Candidates come from a set of 12 gallium-doped crystals, and PBEsol calculations in VASP 6.6.1 give the substitution energy of each in turn until one reaches 2.129 eV, within 0.100 eV. Earlier calculations provide the following values of the distance to the site's neighbours for the candidates.

| candidate | crystal structure | defect | mean distance to neighbours (Å) |
|---|---|---|---|
| HgPtSn | half-Heusler | Ga-doped, cell of 24 atoms | 2.824 |
| Hf8Al3Ge | P422 | Ga-doped, cell of 24 atoms | 2.786 |
| Si3Ge2SnN8 | C2 | Ga-doped, cell of 28 atoms | 1.908 |
| Cu2HgSiS4 | Pmn2_1 | Ga-doped, cell of 32 atoms | 2.446 |
| Sc2Al | P6_3/mmc | Ga-doped, cell of 36 atoms | 3.051 |
| AlRe3 | Cmcm | Ga-doped, cell of 24 atoms | 2.671 |
| Mg2ZnO3 | P-3m1 | Ga-doped, cell of 24 atoms | 2.144 |
| BN | zinc blende | Ga-doped, cell of 54 atoms | 1.784 |
| SiGe2SnO8 | C2 | Ga-doped, cell of 24 atoms | 1.838 |
| CaSi2 | R-3m | Ga-doped, cell of 48 atoms | 2.469 |
| CoGe | P2_13 | Ga-doped, cell of 32 atoms | 2.631 |
| BeGeAs2 | R3m | Ga-doped, cell of 28 atoms | 2.444 |

Among gallium-doped crystals, a larger distance to the site's neighbours mostly goes with a lower substitution energy, according to earlier results. The search uses this to choose among the candidates.

1. A calculation on Ga-doped Cu2HgSiS4 opens the search and returns 0.037 eV.
2. The result lies below the target. We move to a smaller distance to the site's neighbours and take Ga-doped SiGe2SnO8 (1.838 Å), which yields 2.184 eV.

This crystal matches the target of 2.129 eV, so no further candidate is needed.